# Lattice parameter a of InTe (single layer) as a function of share of In replaced by Ga

The aim here is to find the share of In replaced by Ga at which InTe (single layer) has a lattice parameter a of 4.2235 Å, within 0.0100 Å. The lattice parameter a was calculated with SevenNet-0 in SevenNet. Runs could be performed only at 0, 25, 50, 75 and 100 %.

The first run, at 100 %, gives 4.1557 Å.

Because the first run was made at an extreme setting and its value came out too low, the search can move in one direction only. With 75 %, the result is 4.2224 Å. This is within the tolerance of the target, and the search ends here.